Finding a crystal with a chosen ionisation energy among films with (11-20) faces that contain arsenic

We want a crystal with an ionisation energy of 5.498 eV, give or take 0.080 eV, from a set of 12 films with (11-20) faces that contain arsenic. Each candidate gets its own PBEsol calculation in GPAW.

From earlier calculations, we already know the mean nearest-neighbour distance of every candidate. The table lists them.

| candidate | crystal structure | film | mean nearest-neighbour distance (Å) |
|---|---|---|---|
| GaBAs2(11-20) | R3m | 3.7 Å | 2.0993 |
| AlInSbAs(11-20) | R3m | 8.7 Å | 2.5440 |
| Zn2AsI(11-20) | P3m1 | 8.3 Å | 2.4427 |
| AlGaInAs3(11-20) | P3m1 | 10.3 Å | 2.4774 |
| BaAgAs(11-20) | P6_3/mmc | 9.1 Å | 2.7798 |
| Ga3AlAs4(11-20) | P3m1 | 4.0 Å | 2.4077 |
| GaIn2As3(11-20) | P3m1 | 6.3 Å | 2.5411 |
| Ca2Y2As2C(11-20) | P-6m2 | 4.2 Å | 2.5541 |
| Tl3AsSe3(11-20) | R3m | 9.8 Å | 2.6625 |
| GaInBAs3(11-20) | P3m1 | 7.8 Å | 2.2838 |
| NaBeAs(11-20) | P6_3/mmc | 7.6 Å | 2.3603 |
| Ga3Sb2As(11-20) | P3m1 | 4.2 Å | 2.5147 |

We can use a trend seen before in films with (11-20) faces that contain arsenic: a larger mean nearest-neighbour distance mostly comes with a lower ionisation energy. It points to the next candidate.

The first candidate is GaInBAs3(11-20). Its ionisation energy comes out at 4.983 eV. Since the result is too low, we turn to GaBAs2(11-20), which has a smaller mean nearest-neighbour distance (2.0993 Å). It gives 5.516 eV. That fits the target of 5.498 eV. The crystal is found after two runs.